The question is at which biaxial strain in the (010) plane the band gap of GeSnO4 (Pmn2_1) reaches 2.23 eV, within 0.02 eV. Calculations with HSE06@PBE in GPAW 26.7.0 answer it. Before these calculations, the structures were relaxed with PBE. Runs are available only at -1, 0, +1 and +2 %.

The first setting is 0 %. It gives 2.37 eV. This is too high. One run does not show which way to go. So a second run is made at +1 %. It gives 2.22 eV. This meets the target of 2.23 eV within the tolerance. The search is complete.